This section asks what pressure brings the minimum direct gap of K2LuAgCl6 (Fm-3m) to 4.08 eV. A tolerance of 0.01 eV applies, and the calculations use PBE+D3(BJ) in VASP 6.6.1. No settings other than 0, 1, 2 and 4 GPa can be run.

The initial run is made at 0 GPa and gives 3.95 eV.

The opening run, at an outermost setting, returned a value below the target. All remaining candidates lie on one side of it. The search continues with 1 GPa, which gives 4.02 eV.

A linear estimate based on the two most recent runs gives about 1.9 GPa. The nearest setting available is 2 GPa, and the result there is 4.08 eV.

This meets the target of 4.08 eV within the tolerance. Three runs were needed in total.